At which thickness of a film with (110) faces does the band gap of InP (zinc blende) come to 0.989 eV, within 0.010 eV? We answer this with calculations using PBEsol in VASP 6.6.1. Runs are possible only at 4.2, 10.4, 16.6 and 22.8 Å, and the search therefore stays within this set.

We begin with a run at 22.8 Å. It gives 0.865 eV. The first run uses the outermost setting and returns a value that is too low, so every remaining candidate lies on one side of it. The next run uses 10.4 Å and gives 0.993 eV. This lies within the tolerance, and the search ends after two runs.